We sought the crystal among 13 crystals of two elements whose elastic constant C44 is 64.37 GPa, within 3.00 GPa. The elastic constant C44 was calculated for one candidate at a time with PW91 in SIESTA 5.4.2. The table below lists the volume per atom of each candidate, taken from earlier calculations.

```
candidate     structure  volume per atom (Å³)
GaP            wurtzite                  21.2
InAs        zinc blende                  29.8
MgAg          CsCl type                  18.4
MgW2        cubic Laves                  18.4
Ga2Pt      antifluorite                  18.3
Ta2Cu            P4/mmm                  18.0
TaIr3        Cu3Au type                  15.1
TaAg3        Cu3Au type                  18.0
SrGa2            P6/mmm                  26.4
LiMg          CsCl type                  20.3
SrCl2          fluorite                  29.1
TiAu          CsCl type                  17.5
MgTe        zinc blende                  34.9
```

The search is guided by a trend seen in earlier results for crystals of two elements. In these, a larger volume per atom is mostly accompanied by a lower elastic constant C44.

1. InAs was calculated first and gave an elastic constant C44 of 32.97 GPa.
2. The last result fell short of the target. We therefore moved to a smaller volume per atom and calculated SrCl2 (29.1 Å³), obtaining 9.44 GPa.
3. For SrCl2, the result went in the wrong direction. The volume per atom alone therefore does not settle the outcome. With the result below the target, we turned to GaP, whose volume per atom of 21.2 Å³ is smaller. It yielded 42.14 GPa.
4. A linear estimate based on the last two results points to a volume per atom of about 15.8 Å³. The next candidate was therefore TaIr3, at 15.1 Å³, which gave 247.98 GPa.
5. A linear estimate from the last two results places the target near a volume per atom of 20.5 Å³. The closest remaining candidate is LiMg (20.3 Å³), which gave 34.92 GPa.
6. Since the value was below the target, we chose a crystal with a smaller volume per atom. The choice was TiAu, at 17.5 Å³, which gave 63.78 GPa.

It is therefore the crystal that was looked for. The search required six runs.